We're looking among 12 crystals of space group P6/mmm for one with a density of states near the Fermi level of 0.314 states/eV per atom, give or take 0.010 states/eV per atom. Each candidate is calculated with r2SCAN in GPAW, one after the other.

So before starting, here is the volume per atom of each candidate, as found in earlier calculations.

| candidate | volume per atom (Å³) |
|---|---|
| NaAlPt3 | 17.2 |
| CaSi2 | 20.5 |
| TlAs2 | 23.0 |
| CaHg2 | 25.6 |
| LiZn2 | 14.6 |
| MoB2 | 8.7 |
| TlBi2 | 32.1 |
| LiCu2 | 12.5 |
| NaPt3B | 14.8 |
| TiB2 | 8.5 |
| LaAu2 | 24.5 |
| TlSb2 | 28.8 |

Among crystals of space group P6/mmm, a larger volume per atom has mostly gone with a higher density of states near the Fermi level in earlier results, so we can use the volume per atom as a guide.

Let's begin with NaPt3B. Its density of states near the Fermi level is 0.283 states/eV per atom.

The value is below the target, so we move to NaAlPt3, with its larger volume per atom of 17.2 Å³. It gives 0.313 states/eV per atom.

Since the result is within the tolerance of the target value, this is the crystal we wanted.